### Screening crystals with the Heusler structure for a target density

This search looked for a crystal among 8 crystals with the Heusler structure whose density was 12.84 g/cm³ to within 0.20 g/cm³. Each candidate was calculated separately with WC in SIESTA. For each candidate, the mean atomic mass was known beforehand:

```json
[
  {"candidate": "LiAl2Pd", "mean atomic mass (u)": 42},
  {"candidate": "LiIn2Pd", "mean atomic mass (u)": 86},
  {"candidate": "Mg2ZnPd", "mean atomic mass (u)": 55},
  {"candidate": "LiGa2Pd", "mean atomic mass (u)": 63},
  {"candidate": "Cs2IBr", "mean atomic mass (u)": 118},
  {"candidate": "LiMg2Pd", "mean atomic mass (u)": 40},
  {"candidate": "AuPd2Ge", "mean atomic mass (u)": 121},
  {"candidate": "ZrInCu2", "mean atomic mass (u)": 83}
]
```

The choice was guided by earlier results for crystals with the Heusler structure: in most of them, a higher mean atomic mass came with a higher density.

1. The first calculation, for Mg2ZnPd, gave 5.63 g/cm³.
2. Since the last result fell short of the target, Cs2IBr was tried next, as its mean atomic mass of 118 u was higher. It gave 4.70 g/cm³.
3. The result for Cs2IBr moved away from the target, against the rule of thumb, so mean atomic mass was not all that counted. The search continued. Being too low, the value called for a crystal with a higher mean atomic mass. AuPd2Ge, at 121 u, was chosen and gave 12.80 g/cm³.

With a result within the tolerance around the target of 12.84 g/cm³, this crystal was taken as the match after three runs.